**Finding the biaxial strain in the (0001) plane that gives Zr3Mo3Si2 (R32) a desired in-plane stress**

Calculations with PET-OMAD-S in UPET are used to determine the biaxial strain in the (0001) plane at which Zr3Mo3Si2 (R32) reaches an in-plane stress of -6.5 GPa, allowing a deviation of 0.6 GPa. Calculations are available only at -2, -1, +1 and +2 %, so the answer can be given only in terms of these settings.

The first run, at +1 %, gives 2.8 GPa.

The value obtained so far is too high, and since more stretching needs more tensile stress, the next run was placed at -1 %, which gave -3.0 GPa.

Drawing a straight line through the two most recent runs places the target at roughly -2.2 %, so the next run is made at the nearest available setting, -2 %, and gives -6.2 GPa.

This falls within the tolerance around the target of -6.5 GPa, so the search closes after three runs.

For reference, the table that follows lists every run discussed so far, arranged in the sequence in which it was performed.

| strain (%) | in-plane stress (GPa) |
|---|---|
| 1 | 2.8 |
| -1 | -3.0 |
| -2 | -6.2 |